The task in this entry is to find the strain along [111] under uniaxial stress at which the band gap of Mg3ZnO4 (Pm-3m) comes to 4.402 eV, with a tolerance of 0.010 eV. I use G0W0@PBE in VASP. The structures used here had been relaxed beforehand with PBEsol, not with the method of the calculations themselves. The available settings are limited to -1.2, 0, +1.2 and +2.4 %. No other settings can be run.

The run at 0 % comes first and gives 4.463 eV. That is too high, and one run does not show which way to go, so I make a second run at +2.4 %. It gives 4.319 eV. From the last two runs, a straight line points to about +1.0 %. At +1.2 %, the nearest available setting, the result is 4.399 eV. This is within the tolerance, so I stop here.